Searching crystals that contain bismuth for a chosen bulk modulus

We have 15 crystals that contain bismuth. We want one with a bulk modulus of 134.75 GPa, give or take 4.00 GPa. Each candidate is calculated separately with PBEsol in the unnamed plane-wave code.

Here is a table of the volume per atom for all candidates. The values come from earlier calculations.

| candidate | volume per atom (Å³) |
|---|---|
| Sr2ZnBiP (P2_1/m) | 29.9 |
| NbBiO4 (P2/c) | 13.1 |
| ZnBi2O6 (Pmn2_1) | 13.4 |
| RbBiTe2 (P6_3/mmc) | 37.7 |
| Ga4In4Bi3SbAs4 (R3m) | 29.5 |
| Bi4SeS5 (P2_1/m) | 24.8 |
| AlGa3Bi2As2 (Cm) | 26.9 |
| K2TaBiO6 (Fm-3m) | 13.5 |
| Gd4BiSbN4 (P4/mmm) | 20.5 |
| EuIn2Bi2 (P-3m1) | 31.7 |
| Li2In4Bi2SeS3 (C2) | 27.3 |
| InAu3BiSb (P2_1/m) | 22.3 |
| Ba2SrCaCu4Bi4 (C2/m) | 27.3 |
| Li2In4Bi2Se3S (C2) | 28.7 |
| Al2In2BiAs3 (Pm) | 27.5 |

Here is a useful pattern from earlier results. Among crystals that contain bismuth, the bulk modulus is mostly lower when the volume per atom is larger. This guides the search.

Let us begin with Ga4In4Bi3SbAs4. Its bulk modulus is 48.97 GPa.

The result is below what we want. We turn to ZnBi2O6, which has a smaller volume per atom of 13.4 Å³. Its calculation gives 88.83 GPa.

The value lies below the target. The next candidate should have a smaller volume per atom. NbBiO4 has 13.1 Å³, and it gives 135.93 GPa.

So this crystal matches the target of 134.75 GPa. We can stop the search now.